For Ti2NbW3N6 (P3m1), we searched for the pressure that brings the lattice parameter a to 2.8300 Å, allowing a deviation of 0.0010 Å, using PBEsol as implemented in VASP. Runs are available at 0, 2.5, 5, 7.5 and 10 GPa and at no other settings.

Beginning at 10 GPa, we find 2.8236 Å. The value so far is too low. Since pressure usually shortens the lattice parameters, the next run moved to 5 GPa, which gave 2.8373 Å. Following a straight line through the two most recent runs, we expect the target around 7.7 GPa. At 7.5 GPa, the nearest available setting, we obtain 2.8304 Å. This is close enough to 2.8300 Å to satisfy the tolerance, and the search stops at this point.